ZrTiO4 (Pmn2_1): setting the effective hole mass with the biaxial strain in the (001) plane

At what biaxial strain in the (001) plane does the effective hole mass of ZrTiO4 (Pmn2_1) come to 2.21 mₑ, within 0.02 mₑ? Calculations with PBE in VASP answer this. The available settings are limited to -1.5, -1, -0.5 and 0 %.

We start at 0 % and get 2.09 mₑ. The value from the first run, made at one end of the range of settings, is too low. The remaining candidates all lie on one side of it. Taking -0.5 % next, we get 2.15 mₑ. A straight line through the last two runs reaches the target at about -1.00 %. The nearest setting available is -1 %, which gives 2.26 mₑ. Between the neighbouring settings -1 % and -0.5 %, the results bracket the target of 2.21 mₑ, but neither lies within the tolerance. So no available setting works here. The nearest is -1 %, giving 2.26 mₑ, and a straight line between the two results suggests the target would be met at about -0.77 %.